# Search over biaxial strain in the (100) plane for a specified volume per atom of GaCuSe2 (I-42d)

The question is at which biaxial strain in the (100) plane the volume per atom of GaCuSe2 (I-42d) reaches 22.078 Å³, within 0.010 Å³. Calculations with HSE06 in the unnamed plane-wave code are used to answer it. The accessible settings are limited to -0.5, 0, +0.5 and +1 %, and the answer is therefore confined to these values.

Starting at 0 %, the calculation yielded 22.163 Å³. Given that stretching a crystal usually gives it more volume, a value that is too high indicates on which side the next setting should lie. Accordingly, -0.5 % was chosen and gave 22.071 Å³. This result falls within the accepted tolerance around the target of 22.078 Å³. No further setting was tested. Interpolation between the runs places exactly 22.078 Å³ near -0.462 %.